## ZnInAsTe (R3m): setting the maximum zone-centre vibration frequency by varying the share of As replaced by P

A maximum zone-centre vibration frequency of 230 cm⁻¹, within 5 cm⁻¹, is targeted for ZnInAsTe (R3m) by varying the share of As replaced by P. All runs were made in MACE with MACE-MPA-0+D3(BJ). Calculations can be carried out at 0, 33.3, 66.7 and 100 % only.

Starting at 100 %, the result is 328 cm⁻¹.
A result that is too high at the edge of the range leaves only one direction open. Accordingly, 33.3 % was chosen next, giving 322 cm⁻¹.
The direction was correct but the step was too short. At 0 %, further along, 233 cm⁻¹ is obtained.
This falls within the tolerance, so the search is complete after three runs.